## Finding the share of Te replaced by Se that gives Te (P3_121) a set density

Goal: a density of 5.709 g/cm³ ± 0.080 g/cm³ for Te (P3_121), by varying the share of Te replaced by Se. Calculations: PBE, the unnamed code. Runs can be made at 0, 33.3, 66.7, 83.3 and 100 % only.

The run at 0 % comes out at 6.033 g/cm³. Since the first run, at an end setting, already gave a value that is too high, only one side is left. Next: 33.3 %, giving 5.751 g/cm³. This matches 5.709 g/cm³ within the tolerance. The search ends after two runs.